Goal: find the biaxial strain in the (0001) plane that brings the volume per atom of AlBPN (P-6m2) to 14.27 Å³ within 0.03 Å³, using PET-OMat-S+D3(BJ) calculations in UPET. The settings open to me are -0.75, 0, +0.75 and +1.5 %. Nothing in between can be run.

A first calculation at -0.75 % yields 14.05 Å³. It is known that stretching a crystal usually gives it more volume. The value I have is too low, so I stepped to +0.75 % on the appropriate side and obtained 14.46 Å³. A linear estimate from the last two points puts the target near +0.05 %. I ran the closest setting, 0 %, and got 14.26 Å³. That meets the target within tolerance. I ended the search after three runs.